### Density of Rb4CuPBr3 (P-6m2) as a function of pressure

For Rb4CuPBr3 (P-6m2), we look for the pressure that brings the density to 3.00 g/cm³, to within 0.02 g/cm³, using MACE-MPA-0 calculations in MACE. The available settings are limited to 0, 0.5, 1 and 2 GPa.

We start at 0 GPa, which gives 2.94 g/cm³.

1 GPa comes next, because the value is too low and pressure raises the density. This run gives 3.14 g/cm³.

The last two runs, joined by a straight line, suggest about 0.30 GPa. At 0.5 GPa, the nearest setting on offer, the result is 3.05 g/cm³.

None of the available settings works. Results for 0 GPa and 0.5 GPa lie on either side of 3.00 g/cm³, and there is no setting in between. Of the two, 0.5 GPa is closer at 3.05 g/cm³, and a straight-line estimate reaches 3.00 g/cm³ at about 0.27 GPa.

The table below lists every run described above, in the order in which it was made.

```
pressure (GPa)  density (g/cm³)
0                          2.94
1                          3.14
0.5                        3.05
```